Using BLYP in Quantum ESPRESSO 7.5, I calculate the band gap of one candidate at a time until one of 11 crystals that contain magnesium reaches 1.435 eV, within 0.060 eV. The geometries were fixed in advance by a relaxation with PBEsol, and these calculations used them as they were.

For every candidate I already know the mean atomic mass, as the following table shows.

```
candidate   structure  mean atomic mass (u)
MgGa2GeN4         I-4                  36.6
MgCdTe2         P-4m2                  98.0
Mg4OF6       P4_2/nmc                  20.7
MgZnCd2Te4       Pmm2                 103.1
MgZn2Cd3O6         Cm                  49.0
MgIn2S4        spinel                  54.6
MgZn5O6          P31m                  37.3
MgCd5O6          P31m                  56.9
Mg4TeSeS2        P3m1                  46.0
MgCd3Te4        P-43m                 109.0
MgZn3Te4        P-43m                  91.4
```

Among crystals that contain magnesium, a higher mean atomic mass mostly goes with a smaller band gap, as earlier results show. This tells me which candidate to try. First I calculate MgGa2GeN4, which gives 2.119 eV. To bring the value down, I go to a crystal with a higher mean atomic mass: MgIn2S4 (54.6 u). It gives 1.831 eV. Too high, so the next candidate should have a higher mean atomic mass. I pick MgZn3Te4, with 91.4 u, which gives 1.395 eV. This crystal meets the requirement, so no further candidates need to be checked.